### Search among crystals that contain copper for a target mean nearest-neighbour distance

Among 8 crystals that contain copper, the one with a mean nearest-neighbour distance of 2.5960 Å, within 0.0300 Å, is sought. The mean nearest-neighbour distance is calculated with PBE+D3(BJ) in VASP 6.6.1 for one candidate at a time.

Known values of the mean atomic mass for the candidates are collected in the table below.

| candidate | structure | mean atomic mass (u) |
|---|---|---|
| AlCuBi2Se5 | P3m1 | 100.4 |
| CdCu2SnO4 | C2 | 52.8 |
| GaCuTeS | Pm | 73.2 |
| CuSbTe2 | Pmn2_1 | 110.1 |
| CuRuPCl | Pmm2 | 57.8 |
| Cu2BiSbS4 | P2_1/m | 73.3 |
| GaCuI4 | C2/m | 106.8 |
| Cu2SiP2Cl2 | Fmm2 | 41.1 |

Earlier results for crystals that contain copper show that those with a higher mean atomic mass mostly have a larger mean nearest-neighbour distance. This is used to guide the choice of candidates.

The search starts with CuRuPCl, which gives 2.3197 Å.

The last result falls short of the target. A candidate with a higher mean atomic mass is therefore calculated: Cu2BiSbS4 (73.3 u), which yields 2.3457 Å.

A higher mean atomic mass is sought in the next candidate because the last result lies below the target. This leads to AlCuBi2Se5, with 100.4 u, which gives 2.6592 Å.

The search was ended at this stage. According to the guiding rule and the values computed so far, a mean atomic mass between 73.3 u and 100.4 u would be required. None of the untried candidates has a mean atomic mass in that range. The closest value, 2.6592 Å, was obtained for AlCuBi2Se5.